## Search for a target effective hole mass among crystals of space group P-4m2

This record addresses the following question: which of 8 crystals of space group P-4m2 has an effective hole mass of 1.398 mₑ, within 0.060 mₑ? The effective hole mass is calculated for one candidate at a time with PBEsol in VASP. The crystal structures were relaxed beforehand with PBE. For reference, the minimum direct gaps of the candidates, taken from earlier calculations, are as follows.

```
candidate     minimum direct gap (eV)
Al6BiSb5                        0.887
LaTaO4                          2.642
Zr3GeO8                         0.962
Cs2Ge2Br3Cl3                    0.803
LuTaO4                          2.804
Cs2Pb2Br3Cl3                    1.845
YNbO4                           2.062
YTaO4                           2.739
```

Earlier results for crystals of space group P-4m2 show that those with a larger minimum direct gap mostly have a larger effective hole mass. This guides the choice of the next candidate.

For Cs2Ge2Br3Cl3, the first crystal calculated, the effective hole mass is 0.086 mₑ. Since the result is below target, Zr3GeO8 is chosen for its larger minimum direct gap of 0.962 eV. It gives 1.358 mₑ. This crystal is the one that was sought, and the search ends here.